At what pressure does the volume per atom of Ni3Sn4 (C2/m) come to 17.8 Å³, give or take 0.1 Å³? This search answers the question with PBE calculations run in VASP 6.6.1. Runs are available at 0, 1.5, 3 and 6 GPa and at no other settings.

We begin at 1.5 GPa and obtain 18.1 Å³.
The value obtained so far is too high. Since pressure lowers the volume per atom, the next run uses 3 GPa, which gives 17.8 Å³.
This is within the tolerance, so the search is complete.